**Target density search across crystals that contain antimony**

We go through 13 crystals that contain antimony one at a time, computing the density with SevenNet-l3i5+D3(BJ) in SevenNet, until one lands within 0.10 g/cm³ of 4.58 g/cm³. The mean atomic mass is already known for every candidate:

```
candidate	mean atomic mass (u)
In4SbAs2P (Amm2)	95
BaNaCeSbO6 (F-43m)	52
AlSb (wurtzite)	74
BiSbTe2 (P3m1)	146
BiSb3Te6 (R3m)	134
Al4SbAs2P (Amm2)	51
BiSb5Te7Se2 (Cm)	125
Al4In4Sb4AsP3 (R3m)	76
InAlSb2 (P-4m2)	96
Li9Bi2Sb (Immm)	50
CaMg2Sb2 (P-3m1)	66
ScPb2SbO6 (Amm2)	68
Y4NbBi2SbO14 (C2/m)	55
```

Earlier results for crystals that contain antimony show that those with a higher mean atomic mass mostly have a higher density. This guides the choice of candidates.

1. BiSb3Te6 goes first, with a density of 6.97 g/cm³.
2. Too high. We pick AlSb with a lower mean atomic mass of 74 u and obtain 4.23 g/cm³.
3. A straight line through the last two results puts the target at a mean atomic mass of about 82 u. Of the candidates left, Al4In4Sb4AsP3 comes nearest (76 u) and gives 4.56 g/cm³.

This crystal fits 4.58 g/cm³, so the search closes after three runs.